## Searching crystals of space group I-42d that contain phosphorus for a target bulk modulus

We search 10 crystals of space group I-42d that contain phosphorus for one with a bulk modulus of 52.1 GPa, within 1.0 GPa, and calculate each candidate in turn with PET-OMat-S in UPET 0.3.1.

Previous calculations supply the mean nearest-neighbour distance for all candidates. We list them here.

```
candidate  mean nearest-neighbour distance (Å)
MgGeP2                                    2.40
In2AsP                                    2.61
CdPbP2                                    2.61
MgSiP2                                    2.34
CuSiP2                                    2.27
ZnGeP2                                    2.36
CuGeP2                                    2.29
CuPbP2                                    2.37
AgPN2                                     1.85
CdSnP2                                    2.56
```

Earlier results for crystals of space group I-42d that contain phosphorus show that those with a larger mean nearest-neighbour distance mostly have a lower bulk modulus. We use this to guide the choice. The first candidate is CuSiP2, and its bulk modulus comes out as 89.5 GPa. The result is too high. Next comes CdSnP2, whose mean nearest-neighbour distance is larger at 2.56 Å, and it yields 55.2 GPa. Too high, so we pick In2AsP, with a larger mean nearest-neighbour distance of 2.61 Å, and get 52.5 GPa. The search therefore ends with this crystal as the one we are looking for.